# Choosing the biaxial strain in the (0001) plane for a set density in Li8HfO6 (R-3)

At which biaxial strain in the (0001) plane does the density of Li8HfO6 (R-3) reach 4.04 g/cm³, within 0.01 g/cm³? Calculations with PBEsol in VASP 6.6.1 answer this. Runs are possible only at 0, +1.2, +2.4 and +3.6 %.

The search begins at 0 %, which gives 4.18 g/cm³. So far the value is too high. It is known that stretching a crystal usually lowers its density. This points to +2.4 % as the next setting. The result is 4.04 g/cm³. This lies within the tolerance. The search ends after two runs.